This section determines the biaxial strain in the (010) plane at which BC2N (P222_1) attains a density of 3.601 g/cm³, within 0.010 g/cm³, using PBEsol calculations carried out in VASP 6.6.1. Calculations are available at -2.4, -1.6, -0.8 and 0 % and at no other settings.

We begin at -2.4 %, where the calculation yields 3.620 g/cm³.

So far the result is too high. It is known that stretching a crystal usually lowers its density, and this points the search toward -0.8 %. The value there is 3.522 g/cm³.

The runs at -2.4 % and -0.8 % fall on either side of the target. Accordingly, the next run is placed at -1.6 %, and it yields 3.571 g/cm³.

No available setting meets the target of 3.601 g/cm³ within the tolerance. It lies between the results for -2.4 % and -1.6 %, which are neighbours, and the nearer one is -2.4 %, giving 3.620 g/cm³. Joining the two results by a straight line gives about -2.09 %.